The question was at which biaxial strain in its plane the minimum direct gap of MoS2 (single layer) reaches 2.082 eV, within 0.020 eV. I answered it with HSE06 calculations in Quantum ESPRESSO. For the geometries, I used structures relaxed with PBEsol. For the setting itself, the options are limited to -1.6, -0.8, 0, +0.8 and +1.6 %.

The first run, at 0 %, gave 2.316 eV.

Too high, but with only one run I couldn't tell which way to move. A second run at +1.6 % gave 2.096 eV.

Since that falls inside the tolerance, no further runs were needed. In total it took two runs.